The task is to find, among 8 crystals that contain phosphorus, a crystal with a minimum direct gap of 2.13 eV, to within 0.04 eV, calculating one candidate at a time with HSE06 in VASP 6.6.1. The crystal structures were relaxed beforehand with LDA, and these calculations start from those structures.

We already know the mean atomic mass of all the candidates:

```
candidate             mean atomic mass (u)
Ga6Sb2As3P (Pmm2)                       76
Al3As2P (Imm2)                          44
In6Sb2As3P (Pmm2)                       99
B3SbAsP (Imm2)                          43
Ga4AsP3 (Pmm2)                          56
LiZnP (half-Heusler)                    34
Ga4AsP3 (Amm2)                          56
Al6Sb2As3P (Pmm2)                       55
```

So, going by earlier results for crystals that contain phosphorus, a higher mean atomic mass mostly means a smaller minimum direct gap, and that is how the candidate is chosen.

Our first pick is LiZnP. It comes out at 2.91 eV. The value lies above the target. A crystal with a higher mean atomic mass should help, so Ga4AsP3 (Pmm2) (56 u) is next, giving 2.12 eV. With that result, close to 2.13 eV, this crystal is the one the search was looking for.